**The minimum direct gap of Al3Ga5Se8 (P3m1) as a function of biaxial strain in the (0001) plane**

We searched for the biaxial strain in the (0001) plane that brings the minimum direct gap of Al3Ga5Se8 (P3m1) to 1.029 eV within 0.050 eV, calculating each setting with PBE+D3(BJ) in the unnamed code. The available runs are restricted to -2, -1, 0, +1 and +2 %, and intermediate settings were not computed.

The search began at +2 %, where the value is 0.795 eV. With the first run at an extreme setting giving too low a value, there was only one way to go, and +1 % was run next, giving 1.016 eV. With this the target of 1.029 eV is met within the tolerance, and the search is complete.